# Which pressure gives Cu (fcc) the wanted transverse speed of sound

At which pressure does the transverse speed of sound of Cu (fcc) reach 2.36 km/s, within 0.01 km/s? We answer this with PET-OMAD-S calculations in UPET 0.3.1. Our setup supports runs at 0, 1.5, 3 and 6 GPa only.

We start at 6 GPa and obtain 2.49 km/s. Because the first run already sits at an extreme setting and its value is too high, the search can only move in one direction. The next run takes 3 GPa and yields 2.42 km/s. A straight line through the two latest results meets the target near 0.4 GPa, so the next run uses 0 GPa and returns 2.35 km/s. This lies within the tolerance of the target, so the search ends here.